The aim is to find the biaxial strain in the (001) plane at which the mean nearest-neighbour distance of BAs (zinc blende) equals 2.0637 Å, within a tolerance of 0.0020 Å. The calculations use GFN1-xTB in tblite 0.8.0. The set of settings at which calculations were possible is limited to -2.4, -1.2, 0, +1.2 and +2.4 %.

The first calculation, at 0 %, gives 2.0393 Å. The value obtained so far is too low. Since stretching a crystal usually moves its atoms apart, the next run uses +2.4 %, which gives 2.0623 Å. This value meets the target of 2.0637 Å within the tolerance, so no further runs are required.